### A search among crystals of space group Pm-3m that contain chlorine for a given band gap

The following question is considered: which of 11 crystals of space group Pm-3m that contain chlorine has a band gap of 6.2 eV, within 0.2 eV? The band gap is obtained with r2SCAN in the unnamed code, one candidate after another.

The table below lists the volume per atom of the candidates, as obtained in earlier calculations.

| candidate | volume per atom (Å³) |
|---|---|
| Li4Br3Cl | 19.7 |
| Ag4Br3Cl | 23.5 |
| K4BrCl3 | 32.5 |
| K4I3Cl | 41.8 |
| Li4BrCl3 | 17.7 |
| Li4ClF3 | 10.6 |
| Ag4BrCl3 | 22.1 |
| K4ICl3 | 35.2 |
| Li4Cl3F | 14.9 |
| Na3ClO | 17.8 |
| K4Br3Cl | 34.9 |

Among crystals of space group Pm-3m that contain chlorine, earlier results indicate that the band gap is mostly smaller where the volume per atom is larger. The candidates are selected with this in mind.

1. The first candidate is Ag4BrCl3, for which a band gap of 1.2 eV is obtained.
2. This result is too low, so a crystal with a smaller volume per atom is taken next: Li4ClF3, with a volume per atom of 10.6 Å³. It gives 8.5 eV.
3. A straight line through the last two results places the target at a volume per atom of about 14.2 Å³. Of the candidates left, Li4Cl3F comes nearest, with 14.9 Å³, and it gives 6.6 eV.
4. From a straight line through the two most recent results, a volume per atom of about 15.8 Å³ is expected to meet the target. The next candidate is Li4BrCl3, whose volume per atom of 17.7 Å³ comes closest, and the result is 6.8 eV.
5. The result obtained for Li4BrCl3 does not follow the expected trend and moves away from the target. Hence the volume per atom is not all that counts, and additional candidates are calculated. A crystal with a larger volume per atom is needed because the last value is too high. The choice falls on Li4Br3Cl (volume per atom 19.7 Å³), which gives 6.2 eV.

The target of 6.2 eV is met within the tolerance, and the search among the crystals ends here.